The aim is the thickness of a film with (110) faces at which the mean nearest-neighbour distance of Ti (fcc) comes to 2.831 Å, within 0.002 Å. The runs use MEAM in LAMMPS. The accessible settings are limited to 5.7, 7.2, 8.6 and 10 Å.

The first run, at 7.2 Å, gives 2.810 Å.

The value lies below the target. With one point the direction is unknown, so a second run follows at 10 Å, giving 2.831 Å. The value falls within the tolerance, and no further runs are needed.